Question: which of 9 crystals that contain arsenic has a maximum atomic spin moment of 2.804 μB, within 0.100 μB? The maximum atomic spin moment is calculated with LDA in CP2K, one candidate at a time. Before these calculations, all structures had been relaxed with PBE.

The table below gives the density of states near the Fermi level of every candidate. These values come from earlier calculations.

```
candidate,DOS within 0.2 eV of the Fermi level (states/eV per atom)
Mn3AsC (Pm-3m),0.99
NaFe2As2 (I4/mmm),0.79
Ca2VAsO6 (I4/m),0.44
Cr2AsP (Pmn2_1),1.03
TiMnSbAs (P3m1),0.69
Mn2SbAsO6 (R3m),0.15
TiMnBiAs (P3m1),0.73
Cr2AsP (P-6m2),0.67
MnAs (NiAs type),0.63
```

For crystals that contain arsenic, earlier results indicate that the maximum atomic spin moment is mostly smaller where the density of states near the Fermi level is higher. The search uses this to decide which candidate to try. First candidate: Mn3AsC, with 1.297 μB. Too low, so the search moves to a lower density of states near the Fermi level. Cr2AsP (P-6m2) has 0.67 states/eV per atom and gives 2.479 μB. A linear estimate from the last two results gives a density of states near the Fermi level of about 0.58 states/eV per atom. The nearest candidate left is MnAs (0.63 states/eV per atom). Result: 3.282 μB. The search ended without a match after three runs. The results so far and the search rule place the wanted density of states near the Fermi level between 0.63 states/eV per atom and 0.67 states/eV per atom. None of the untried candidates falls in that range. The closest result was that of Cr2AsP (P-6m2), with 2.479 μB.